At which share of Ba replaced by Sr would the band gap of BaTiO3 (cubic perovskite) come to 1.72 eV, within 0.01 eV? This was determined by PBE calculations in CP2K. All structures used here had been relaxed beforehand with r2SCAN. Only the settings 0, 33.3, 66.7 and 100 % were available for the runs.

The search began at 66.7 %, which gave 1.77 eV. The result was too high. With only one point, the direction was unknown, so 0 % was tried next, and it gave 1.72 eV. With the result within the tolerance around the target of 1.72 eV, the search was complete after two runs.